**Which biaxial strain in its plane sets the minimum direct gap of HgPbSe2 (single layer) to a given value**

For HgPbSe2 (single layer), I searched for the biaxial strain in its plane that gives a minimum direct gap of 0.799 eV within 0.020 eV, using GLLB-SC in GPAW. Structures were not relaxed at this level but taken from an r2SCAN relaxation. There are no runs outside -1.5, -0.75, 0, +0.75 and +1.5 %, so intermediate settings cannot be checked.

A first run at 0 % yields 0.879 eV. That is too high, and one run does not show which direction helps, so I ran +0.75 % as well: 0.787 eV. This meets the target within the tolerance. Total: two runs. Interpolated between the runs, 0.799 eV exactly corresponds to about +0.652 %.